# Crystals of space group R3c: screening by electronic permittivity

Among 10 crystals of space group R3c, one is sought whose electronic permittivity equals 4.180 to within 0.090. Candidates are calculated in turn with PBEsol, using the unnamed plane-wave code.

For each of the candidates, the band gap is already known from previous calculations and is shown below.

```
candidate	band gap (eV)
Li3BiS3	2.5
NaTaO3	2.8
MgSiO3	5.4
AlBiO3	2.8
ScAlO3	4.8
AlInS3	1.6
LiNbO3	3.5
GaInC3N6	2.0
YInO3	2.7
CaTiO3	2.8
```

For crystals of space group R3c, previous results indicate that the electronic permittivity is mostly lower where the band gap is larger. The choice of the next candidate is based on this trend.

The search begins with LiNbO3. Its electronic permittivity is calculated to be 5.447.

This is too high, so a crystal with a larger band gap is taken next: ScAlO3, whose band gap is 4.8 eV. It gives 4.229.

This crystal therefore meets the requirement, and the search ends.